This section searches 11 crystals that contain aluminium for an elastic constant C33 of 564.6 GPa, with a tolerance of 20.0 GPa. The elastic constant C33 is calculated for each candidate in turn, with PET-OMAD-S in UPET 0.3.1.

The following values of volume per atom come from earlier calculations on the candidates.

\begin{tabular}{lrr}
\hline
candidate & structure & volume per atom (Å³) \\
\hline
Ga3AlAs4 & P-4m2 & 22.78 \\
ScAl2BiN4 & R-3m & 10.90 \\
YAl2GaN4 & I4/mmm & 10.48 \\
AlIn4AsP4 & R3m & 24.89 \\
GaAlN2 & R-3m & 8.85 \\
Al2CdPt & P-3m1 & 20.54 \\
AlGa2Sb4As & P-4m2 & 29.89 \\
Al2Ga3BN6 & P3m1 & 10.20 \\
TiNbAl2Ru4 & P4/mmm & 13.99 \\
AlAs & wurtzite & 22.89 \\
Zn2AlAg2As & P4mm & 16.87 \\
\hline
\end{tabular}

In earlier results for crystals that contain aluminium, volume per atom and elastic constant C33 have mostly moved in opposite directions, a larger volume per atom going with a lower elastic constant C33. This helps decide which candidate to try. For the first candidate, Ga3AlAs4, the result is 97.2 GPa. To bring the value up, a crystal with a smaller volume per atom is chosen: GaAlN2, at 8.85 Å³. It gives 572.3 GPa. Since the value is within the tolerance, this crystal is the answer, and no further crystals need to be checked.